Films with (101) faces with a prescribed electron affinity

Which of 10 films with (101) faces has an electron affinity of 2.4 eV, within 0.1 eV? Candidates are calculated one after another with LDA in GPAW.

Known values of the band gap from earlier calculations are collected for all candidates here.

```
candidate      crystal structure                    film  band gap (eV)
InTlSe2(101)              I4/mcm                   5.1 Å          1.575
GeO2(101)                      –   7 Å, O at the surface          1.134
InTlTe2(101)              I4/mcm                  10.7 Å          0.420
Ge3S2O4(101)                   –   7 Å, S at the surface          1.038
SiO2(101)               P4_12_12                   8.0 Å          5.410
TlSe(101)                 I4/mcm                   5.2 Å          0.630
Ge3Se2O4(101)                  –  7 Å, Se at the surface          0.626
C(101)                    I4/mmm        10.8 Å, H-capped          2.075
TiBrCl(101)               P4/nmm                  10.8 Å          0.271
Ge(101)                   I4/mmm        10.3 Å, H-capped          0.451
```

Among films with (101) faces, a larger band gap has mostly gone with a smaller electron affinity in earlier results, and the search uses this to choose. Ge3Se2O4(101) comes first. Its electron affinity is 4.8 eV. Since the result exceeds the target, InTlSe2(101) follows, its band gap being larger at 1.575 eV. The result is 3.9 eV. With the result too high, C(101) is chosen for its larger band gap of 2.075 eV. It returns 1.1 eV. For a target of 2.4 eV, the results and the search rule narrow the band gap to the range from 1.575 eV to 2.075 eV. No remaining candidate lies in that range. The nearest value found belongs to C(101): 1.1 eV.